The question is which of 9 crystals that contain arsenic has a minimum direct gap of 2.2 eV, within 0.1 eV. We calculate the minimum direct gap one candidate at a time with TASK in GPAW. We did not relax the structures in this step. That had already been done with r2SCAN. Each candidate's mean atomic mass is known beforehand and is listed here.

| candidate | structure | mean atomic mass (u) |
|---|---|---|
| Ag3AsO3 | R3c | 63.79 |
| In2SbAs | Pmn2_1 | 106.58 |
| Ga3AsP2 | Imm2 | 57.67 |
| Ga3In2As5 | Imm2 | 81.34 |
| AlGa2InAs4 | P-4m2 | 72.62 |
| AlAsS4 | I-4 | 38.36 |
| In3AsP2 | Imm2 | 80.22 |
| Al2Ga3As5 | Imm2 | 63.77 |
| Al3AsP2 | Imm2 | 36.30 |

Within crystals that contain arsenic, the minimum direct gap is mostly smaller when the mean atomic mass is higher, based on earlier results. We lean on that here.

The first candidate is Ga3In2As5, and its minimum direct gap comes out at 1.0 eV. Too low. Next is Ga3AsP2, whose mean atomic mass is lower at 57.67 u, and it gives 2.6 eV. Linear estimate from the last two results: a mean atomic mass of about 63.59 u. Among the candidates left, Al2Ga3As5 is closest (63.77 u) and gives 2.3 eV. This crystal fits the requirement, which wraps up the search after three runs.